**Cs2O (R-3m): adjusting the thickness of a film with (11-20) faces to reach a given band gap**

We want to know the thickness of a film with (11-20) faces for which the band gap of Cs2O (R-3m) comes to 0.62 eV within 0.01 eV. Calculations with PBE, carried out in GPAW, will tell us. The set of possible settings is fixed: runs can be made at 4.2, 6.4, 8.5 and 10.6 Å, but not at any other value.

At 8.5 Å, where we start, the calculation gives 0.60 eV. The value lies below the target. Since one run does not show the direction, we try 10.6 Å next, which gives 0.54 eV.

The direction was wrong, so we move to the other side, to 4.2 Å. The result is 0.75 eV. Because the target falls between the results for 4.2 Å and 8.5 Å, we move to 6.4 Å, between these two settings, and get 0.62 eV. That is close enough to the target of 0.62 eV, and the search stops after four runs.